At what biaxial strain in the (0001) plane is the Fermi velocity of Ni2BiAs (P-6m2) equal to 5.590 ×10⁵ m/s, within 0.020 ×10⁵ m/s? We answer with PBEsol runs in VASP. We may compute the crystal at -1.5, -0.75, 0, +0.75 and +1.5 % and at no other setting.

At -0.75 %, the first run gives 5.717 ×10⁵ m/s.

This is too high, and one run cannot show which way to go, so a second run is made at 0 %. It gives 5.604 ×10⁵ m/s.

This matches 5.590 ×10⁵ m/s within the tolerance, which ends the search.